The question was at which share of Ni replaced by Pt the lattice parameter c of NiSi (Pnma) reached 5.769 Å, within 0.020 Å. It was answered with PBEsol calculations in the unnamed code. Runs were available for 0, 25, 50, 75 and 100 %, and only for these.

A first run was made at 75 %. It gave 5.872 Å. The first value exceeded the target, and a second run at 100 % was needed to find the direction. It gave 5.923 Å.

From the last two runs, a linear estimate placed the target near 25 %. Since 25 % was the closest available setting, it was used, giving 5.669 Å. A linear estimate from the last two runs put the target at about 55 %. The run was made at 50 %, the closest setting available, and gave 5.771 Å. The result lay within the tolerance of the target, so no further runs were made.